Finding the biaxial strain in the (001) plane at which Ba2HfTiO6 (P4mm) reaches a given mean nearest-neighbour distance

At which biaxial strain in the (001) plane does the mean nearest-neighbour distance of Ba2HfTiO6 (P4mm) reach 2.119 Å, within 0.002 Å? Calculations with PBEsol in VASP 6.6.1 answer this. No setting other than -2.4, -1.2, 0, +1.2 and +2.4 % can be run.

At 0 %, the starting value is 2.132 Å.

So far the result is too high, and stretching a crystal usually moves its atoms apart. The search therefore moves to -1.2 %, with 2.120 Å.

This lies close enough to the target of 2.119 Å, and the search is complete after two runs.